# Target density of Ta3FeS6 (P6_322) reached through the strain along [0001] under uniaxial stress

The aim is a density of 8.36 g/cm³ for Ta3FeS6 (P6_322), within 0.01 g/cm³. The strain along [0001] under uniaxial stress required is searched for with PBEsol in the unnamed code. Calculations are available for -1.5, -1, -0.5 and 0 % only.

Starting at 0 %, a value of 8.28 g/cm³ is obtained.
So far the value is too low. -0.5 % is tried next, since stretching a crystal usually lowers its density. It gives 8.30 g/cm³.
The setting is moved on in the same direction to -1.5 %, as the last step was too short. The result is 8.36 g/cm³.
The target is thus met within the tolerance after three runs.